## Finding a target minimum direct gap among crystals that contain gallium

Question: which of 14 crystals that contain gallium has a minimum direct gap of 2.8 eV, within 0.1 eV? Minimum direct gap was calculated one candidate at a time with WC in GPAW. For reference, here is the formation energy of every candidate, taken from earlier calculations:

| candidate | formation energy (eV/atom) |
|---|---|
| GaPSe2S2 (C2) | -0.3357 |
| GaBP2 (P3m1) | -0.1229 |
| Al2GaInN4 (P-42m) | -0.8039 |
| GaSiCN (P3m1) | -0.4206 |
| Al3GaAs2N2 (P-4m2) | -0.4336 |
| Ga3AsP2 (P3m1) | -0.3528 |
| GaN (wurtzite) | -0.5142 |
| ScAlGa2N4 (P3m1) | -1.0113 |
| GaBP2 (P-4m2) | -0.1836 |
| ScGa2InO6 (R3) | -2.2305 |
| GaInB2N4 (P-42m) | -0.2808 |
| Ga5As4P (I-4) | -0.3231 |
| BaZrGa2O6 (P4/mmm) | -2.2604 |
| Ga3As2P (P3m1) | -0.3255 |

Among crystals that contain gallium, a higher formation energy has mostly gone with a smaller minimum direct gap in earlier results, so the search uses that.

1. The calculated minimum direct gap of Al2GaInN4, the first candidate, is 1.8 eV.
2. The result is too low. ScGa2InO6, whose formation energy is -2.2305 eV/atom and so lower, gives 2.8 eV.

This crystal meets the target within the tolerance. Total: two runs.